We searched among 11 crystals that contain gallium for one with an elastic constant C13 of 48 GPa, within 3 GPa, calculating the elastic constant C13 with PET-MAD-S 1.6 in UPET for one candidate at a time. The following table gives, for each candidate, the mean nearest-neighbour distance known from earlier calculations.

| candidate | mean nearest-neighbour distance (Å) |
|---|---|
| Al2Ga2InP5 (R3m) | 2.3790 |
| Al3Ga2As5 (R3m) | 2.4563 |
| GaInSbN (R3m) | 2.1840 |
| Al2GaAs3 (P3m1) | 2.4559 |
| AlGa2In3Sb6 (P3m1) | 2.7260 |
| AlGa2N3 (P-3m1) | 2.0667 |
| LiGaSe2 (I-42d) | 2.4500 |
| CaGa2GeTe (P6_3mc) | 2.6676 |
| YAlGa2N4 (R3m) | 2.1486 |
| GaInS3 (P6_3/mmc) | 2.4618 |
| Sc2GaN3 (I4/mmm) | 2.1398 |

Since earlier results for crystals that contain gallium show that a lower elastic constant C13 is mostly found where the mean nearest-neighbour distance is larger, the search was directed accordingly.

The initial calculation, for AlGa2In3Sb6, gives 23 GPa. This is below the target, so we turned to a crystal with a smaller mean nearest-neighbour distance, namely CaGa2GeTe (2.6676 Å), which gives 25 GPa. The value falls short of the target, and we therefore selected GaInS3, whose mean nearest-neighbour distance of 2.4618 Å is smaller. Its calculation gives 48 GPa. The crystal thus meets the target of 48 GPa within the tolerance and is the one the search was aimed at.